Which pressure gives ZrGeO4 (I4_1/a) an elastic constant C33 of 366.1 GPa, within 7.0 GPa? Runs with PET-OMAD-S in UPET are carried out until this is settled. Only the settings 0, 5, 10 and 15 GPa can be used in the calculations.

Starting at 0 GPa, the value comes out as 314.4 GPa. An extreme setting was tried first. Its result falls short of the target, which leaves settings on one side only. Next: 10 GPa, with 388.0 GPa.

A straight line through the last two runs reaches the target at about 7.0 GPa. The nearest available setting is 5 GPa, which gives 353.2 GPa. Since 5 GPa and 10 GPa are neighbouring settings whose results bracket the target of 366.1 GPa, and neither result is within the tolerance, no available setting satisfies the condition. The nearest result is 353.2 GPa, obtained with 5 GPa. By linear interpolation the target corresponds to about 6.9 GPa.